**Setting the mean nearest-neighbour distance of MnCrSi2 (P2_1) by variation of strain along [010] under uniaxial stress**

Calculations with PBE, performed in Quantum ESPRESSO, were used to establish at which strain along [010] under uniaxial stress the mean nearest-neighbour distance of MnCrSi2 (P2_1) came to 2.3106 Å within a tolerance of 0.0006 Å. Only the settings 0, +1, +2 and +3 % were accessible to the calculations.

The initial setting was 0 %, for which 2.3074 Å was obtained. The current value was too low, and because stretching a crystal usually moves its atoms apart, the search turned to the side this implied. At +1 % the result was 2.3108 Å. This value satisfied the tolerance set for the target, and the search finished after two runs in total.